Searching point defects in crystals that contain aluminium for a given defect formation energy

Which of 11 point defects in crystals that contain aluminium has a defect formation energy of 1.03 eV, to within 0.20 eV? The defect formation energy is calculated with PBE in VASP, one candidate at a time. From earlier calculations, the candidates have the following values of maximum shift of a host atom.

```
candidate	crystal structure	defect	max. shift of a host atom (Å)
Al2GaIn2P5	Cm	P vacancy (next to 2 Al and 2 Ga), cell of 29 atoms	0.4
Al	fcc	O interstitial, cell of 28 atoms	0.1
ScAlO3	C2/m	Al vacancy, cell of 29 atoms	0.3
Hf2Al4C5	R-3m	C vacancy (next to 3 Al and 3 Hf), cell of 32 atoms	0.2
NbAlO4	Cmmm	O vacancy (next to 1 Al and 2 Nb), +2% biaxial strain in the (001) plane, cell of 23 atoms	0.4
AlGaPN	P3m1	N-on-Ga antisite, cell of 36 atoms	0.5
AlGa3Sb4	Pm	Ga-on-Al antisite (site 2 of 2), cell of 32 atoms	0.0
ScAlGa2O6	R3	Al-on-Sc antisite, cell of 40 atoms	0.2
MnAl4Cu	I422	Al-on-Cu antisite, cell of 24 atoms	0.1
Al2Cu	I4/mcm	N interstitial, cell of 25 atoms	0.1
Al3NiRu	I4mm	Al vacancy (next to 2 Al, 4 Ni and 4 Ru), cell of 24 atoms	0.5
```

For point defects in crystals that contain aluminium, earlier results link a larger maximum shift of a host atom with a higher defect formation energy in most cases. That trend steers the choice of candidate.

Starting with the N-on-Ga antisite in AlGaPN, the result is 4.95 eV.

Since the value is too high, the Al vacancy in ScAlO3 is chosen for its smaller maximum shift of a host atom of 0.3 Å. Its result is 11.20 eV.

The Al vacancy in ScAlO3 does not follow the guide: its result is further off. Maximum shift of a host atom alone does not decide the matter, and the search continues. Since the value is too high, the Ga-on-Al antisite in AlGa3Sb4 is chosen for its smaller maximum shift of a host atom of 0.0 Å. Its result is 0.01 eV.

Since the value is too low, the O interstitial in Al is chosen for its larger maximum shift of a host atom of 0.1 Å. Its result is -3.43 eV.

This breaks the rule of thumb, as the O interstitial in Al lies further from the target. Maximum shift of a host atom is not everything, so the search carries on. Since the value is too low, the C vacancy in Hf2Al4C5 is chosen for its larger maximum shift of a host atom of 0.2 Å. Its result is 1.07 eV.

That result meets the target of 1.03 eV, and the search stops after five runs.